Matching a target minimum direct gap within crystals of four elements

To find a minimum direct gap of 1.712 eV within 0.100 eV among 11 crystals of four elements, candidates are calculated one at a time with r2SCANh in VASP 6.6.1. Before the calculations, each structure was relaxed with PBEsol. The known mean atomic mass of the candidates is as follows:

| candidate | structure | mean atomic mass (u) |
|---|---|---|
| La4InCuO8 | C2/m | 62 |
| YScAlN3 | P3m1 | 34 |
| Mg2Hg2SeS3 | P3m1 | 78 |
| KAlAgF5 | Pmmm | 34 |
| BaCaLi2As2 | P-3m1 | 57 |
| ScTaSi2O8 | I-4m2 | 34 |
| KLaTi2O6 | Amm2 | 37 |
| GaInCu2O4 | P2/m | 47 |
| NaAgB2H8 | P3m1 | 13 |
| AlGa2InS6 | R3 | 47 |
| Na2ScCuF6 | Fm-3m | 27 |

The choice uses the trend found earlier for crystals of four elements: a higher mean atomic mass mostly comes with a smaller minimum direct gap.

The search begins with La4InCuO8, with a minimum direct gap of 1.239 eV.

Too low. The next candidate has a lower mean atomic mass: BaCaLi2As2, at 57 u, gives 1.752 eV.

This crystal matches the target of 1.712 eV within tolerance and is the one sought, found after two runs.